# Determination of the pressure at which Be4TeO7 (F-43m) reaches a target band gap

Target: band gap of Be4TeO7 (F-43m) equal to 2.53 eV, tolerance 0.02 eV. Variable: pressure. Method: SCAN. Program: GPAW 26.7.0. Structural relaxation was performed separately, with PBEsol. Runs are available only at the following settings: 0, 3, 6 and 12 GPa.

Starting at 0 GPa, the result is 2.06 eV. First run: boundary setting, value too low. Consequently only one direction is open. The next run, with 6 GPa, returns 2.30 eV. A straight line through the two most recent results crosses the target at approximately 11.8 GPa. Calculated at 12 GPa: 2.53 eV. The search is terminated: the tolerance is satisfied after three runs.